The question to be answered is at which biaxial strain in the (001) plane the in-plane stress of FeNi (P4/mmm) reaches 1.595 GPa, within 0.200 GPa. It is answered by calculations with PBE in SIESTA 5.4.2. It is assumed that runs are possible at -1, -0.5, +0.5 and +1 % and at no other settings.

First, the calculation is carried out at +0.5 %. The result is 0.397 GPa. It is known that more stretching needs more tensile stress. With the current value too low, the setting is therefore moved to +1 %, and 1.504 GPa is obtained. The required value, 1.595 GPa, is reproduced within the tolerance, and the search is concluded.